The aim is to identify one of 11 crystals that contain tin with a formation energy of 0.145 eV/atom, accurate to 0.020 eV/atom, and PET-OMat-S calculations in UPET are carried out candidate by candidate.

The mean nearest-neighbour distance of each candidate is known from earlier calculations and is listed in the following table.

| candidate | mean nearest-neighbour distance (Å) |
|---|---|
| GeSn2C (I2_12_12_1) | 2.28 |
| SiGeSn2 (I2_12_12_1) | 2.57 |
| Si6SnC (R3m) | 2.16 |
| CuAu2Sn (P3m1) | 2.71 |
| Ge3Sn (P6_3mc) | 2.56 |
| CoCu5Sn6 (R-3) | 2.57 |
| Si4Ge2Sn3C5 (Cm) | 2.05 |
| Si3Ge3Sn2C2 (Cm) | 2.14 |
| Si3Ge3Sn2 (Pm) | 2.48 |
| Cu5AuSn6 (C2/m) | 2.64 |
| Ge2SnPb (Cm) | 2.72 |

Earlier results for crystals that contain tin point to a common trend: where the mean nearest-neighbour distance is larger, the formation energy is mostly lower. This relation guided the choice of candidates.

The first calculation, for GeSn2C, returns 0.568 eV/atom.

As the result exceeds the target, the search turns to a crystal with a larger mean nearest-neighbour distance, namely Ge2SnPb (2.72 Å), and obtains 0.153 eV/atom.

This crystal is therefore the one that was sought, and the search ended there.